The aim of this search is to find the biaxial strain in its plane at which the effective hole mass of Sb2TeSe2 (single layer) reaches 0.30 mₑ, within 0.03 mₑ. Each run is a PBE+D3(BJ) calculation in SIESTA. The crystal structures used here were relaxed beforehand with LDA. Only the settings -1.6, -0.8, 0, +0.8 and +1.6 % can be computed.

Starting at 0 %, the calculation returns 0.46 mₑ. The value is too high. Since one run alone does not tell which direction lowers it, a second run follows at +1.6 %, giving 0.50 mₑ. The change went the wrong way. Moving to the other side, to -0.8 %, gives 0.39 mₑ. Since the result moved toward the target but fell short, the next setting is -1.6 %, further in the same direction. It gives 0.23 mₑ. The target of 0.30 mₑ lies between the results for -1.6 % and -0.8 %, which are neighbouring settings, but neither result is within the tolerance. The closest is -1.6 %, with 0.23 mₑ. A straight line between the two results reaches the target at about -1.25 %.